At which pressure does SnO (Pmn2_1) have a volume per atom of 17.616 Å³, within 0.100 Å³? Calculations with rVV10 in the unnamed plane-wave code provide the answer. It is worth keeping in mind that the runs are limited to a fixed set of settings, namely 0, 1, 2 and 3 GPa.

We start at 0 GPa and obtain 19.722 Å³. As pressure lowers the volume per atom, and the present value is too high, the search moves towards 1 GPa. With this setting we obtain 18.788 Å³. A straight line through the last two runs reaches the target at about 2.3 GPa. The nearest setting available is 2 GPa, which gives 18.148 Å³. From a straight line through the two latest points, the target should lie near 2.8 GPa. The closest setting available, 3 GPa, yields 17.644 Å³. The result therefore meets the target of 17.616 Å³ within the tolerance, and we end the search.